At which biaxial strain in its plane does the minimum direct gap of HfSeS (single layer) come to 1.286 eV, within 0.010 eV? We answer this with r2SCAN calculations in VASP. Runs are available at 0, +0.8, +1.6 and +2.4 % and at no other setting.

Our first run uses +1.6 % and returns 1.384 eV. The value lies above the target. With only one run, the direction is unclear, so a second run at 0 % follows and gives 1.179 eV. Drawing a straight line through the last two results places the target near +0.84 %. We take +0.8 %, the nearest setting we can use, and obtain 1.285 eV. This is within the tolerance, so the search ends.